Biaxial strain in the (001) plane required for a given density in Zr2HfGeO8 (I-4)

Target: density of Zr2HfGeO8 (I-4) equal to 7.23 g/cm³, within 0.01 g/cm³. The biaxial strain in the (001) plane needed is found from PBEsol calculations in CP2K 2026.2. No settings other than -1, -0.5, 0, +0.5 and +1 % can be run.

A first run at 0 % gives 7.13 g/cm³. Result so far: too low. It is known that stretching a crystal usually lowers its density. Accordingly, -0.5 % was run next and gave 7.17 g/cm³.

The last two runs, joined by a straight line, put the target near -1.25 %. At -1 %, the nearest available setting, 7.22 g/cm³ is obtained. The value is within the tolerance, and the search was stopped here, after three runs.